Selecting from crystals with the spinel structure that contain sulfur by bulk modulus

Among 8 crystals with the spinel structure that contain sulfur, a crystal with a bulk modulus of 53 GPa, within 1 GPa, is sought. The candidates are calculated individually with MACE-MPA-0 in MACE. Values of the formation energy, known from earlier calculations, are listed for all candidates below.

```json
[
  {"candidate": "Lu2HgS4", "formation energy (eV/atom)": -1.526},
  {"candidate": "Lu2CdS4", "formation energy (eV/atom)": -1.688},
  {"candidate": "FeCo2S4", "formation energy (eV/atom)": -0.430},
  {"candidate": "Lu2ZnS4", "formation energy (eV/atom)": -1.696},
  {"candidate": "V2HgS4", "formation energy (eV/atom)": -0.663},
  {"candidate": "CaLu2S4", "formation energy (eV/atom)": -2.069},
  {"candidate": "Fe2HgS4", "formation energy (eV/atom)": -0.263},
  {"candidate": "La2CdS4", "formation energy (eV/atom)": -1.663}
]
```

Previous calculations on crystals with the spinel structure that contain sulfur show that a higher bulk modulus is mostly found together with a higher formation energy. The next candidate is chosen with this in mind.

Calculation begins with Lu2HgS4, which gives 60 GPa.

The result is too high, so a crystal with a lower formation energy is taken next: La2CdS4, with a formation energy of −1.663 eV/atom. It gives 52 GPa.

This is the crystal that was sought, and the search ends here.